Biaxial strain in the (001) plane needed for a given density of states near the Fermi level in Hf3Te2 (I4/mmm)

The density of states near the Fermi level of Hf3Te2 (I4/mmm) is to be brought to 0.354 states/eV per atom, within 0.007 states/eV per atom, by varying the biaxial strain in the (001) plane. Each run is an r2SCAN+D3(BJ) calculation in the unnamed code. Runs are possible only at the following settings: -1.2, 0, +1.2 and +2.4 %.

At 0 % the first run gives 0.391 states/eV per atom. The result exceeds the target. A second run, at +2.4 %, shows the direction and gives 0.487 states/eV per atom.

The last two runs give a linear estimate of about -0.9 %. At -1.2 %, the nearest available setting, the result is 0.357 states/eV per atom. The result is close enough to 0.354 states/eV per atom, and the search is complete after three runs.